At which share of N replaced by P does the maximum zone-centre vibration frequency of GaN (rock salt) come to 290 cm⁻¹, to within 20 cm⁻¹? Calculations with r2SCAN in the unnamed plane-wave code are used to answer this. Calculations are available only at the following settings: 0, 25, 50, 75 and 100 %.

The initial setting is 0 %, and the corresponding result is 602 cm⁻¹. At the extreme setting used first, the value was too high. This leaves only the settings on one side to be tried. The run at 50 % gives 408 cm⁻¹. A linear estimate based on the last two results places the target near 80 %. The closest setting that can be used is 75 %, and it yields 332 cm⁻¹. Linear estimation from the two latest results suggests a setting of about 89 %. The nearest one available, 100 %, returns 278 cm⁻¹. This lies within the tolerance around the target of 290 cm⁻¹, and the search ends after four runs.